Aim of these runs: find the biaxial strain in the (0001) plane at which the band gap of ScInN2 (P3m1) comes to 1.74 eV within 0.04 eV. Method: r2SCAN, program: GPAW. The structures were relaxed beforehand with PBEsol, not with the method used here. The settings available to me are 0, +1.2, +2.4 and +3.6 %, and no others.

First run at 0 %: 1.85 eV. My first run was at one end of the range of settings, and its value came out too high. That leaves only settings on one side, so I ran +1.2 % next. It gives 1.76 eV. Close enough to 1.74 eV. I stop the search after two runs.